Using PET-OMAD-S in UPET, we calculate the elastic constant C11 of 14 crystals that contain rubidium one at a time until one reaches 122 GPa, within 10 GPa. For each candidate, the table below lists the volume per atom obtained in earlier calculations.

| candidate | structure | volume per atom (Å³) |
|---|---|---|
| Rb2NbVO6 | Fm-3m | 12.13 |
| RbInS2 | I-42d | 29.68 |
| Rb2S | antifluorite | 37.65 |
| Cs3Rb2I3Br2 | I4/mmm | 49.30 |
| RbInTe2 | I4/mcm | 35.22 |
| RbLuTe2 | R-3m | 35.20 |
| RbZnF3 | cubic perovskite | 13.86 |
| RbGaSbH | P3m1 | 25.67 |
| RbBi2 | cubic Laves | 35.90 |
| Rb2NbBiO6 | Fm-3m | 14.00 |
| RbAuTe | P6_3/mmc | 33.03 |
| RbTlO2 | R-3m | 16.62 |
| RbI | rock salt | 48.52 |
| RbH | rock salt | 26.11 |

Earlier results for crystals that contain rubidium show that those with a larger volume per atom mostly have a lower elastic constant C11. This trend guides the choice among the candidates. The search starts with RbI, whose elastic constant C11 is found to be 26 GPa. Being below the target, this result leads us to Rb2S, which has a smaller volume per atom of 37.65 Å³. The calculation returns 32 GPa. This is too low, so a crystal with a smaller volume per atom is chosen next: RbH, with a volume per atom of 26.11 Å³. It gives 31 GPa. Contrary to the expected tendency, RbH lies further from the target. The volume per atom alone does not decide the outcome, and we continue. As the value is too low, the next candidate should have a smaller volume per atom. For Rb2NbBiO6, with 14.00 Å³, the calculation gives 299 GPa. The last two results, joined by a straight line, point to a volume per atom of about 22.00 Å³. We take RbGaSbH, whose volume per atom of 25.67 Å³ is closest, and obtain 65 GPa. That falls short of the target, which points to a smaller volume per atom. The next candidate is RbTlO2 (16.62 Å³), and it yields 123 GPa. The search thus ends with this crystal, which matches the target of 122 GPa within the tolerance. In total it took six runs.